For Ti2NbAl5 (Pmm2) I wanted the biaxial strain in the (100) plane at which the density reaches 4.20 g/cm³, within 0.01 g/cm³. I searched for it with PET-OMat-S calculations in UPET 0.3.1. Runs can be done at -3, -2, -1 and 0 % and at no other setting.

The search began at 0 %, with a result of 4.16 g/cm³.

The value so far is too low. Since stretching a crystal usually lowers its density, I moved to -1 %, which gave 4.20 g/cm³.

Since this lies within the tolerance, no further runs were needed. The search took two runs in total.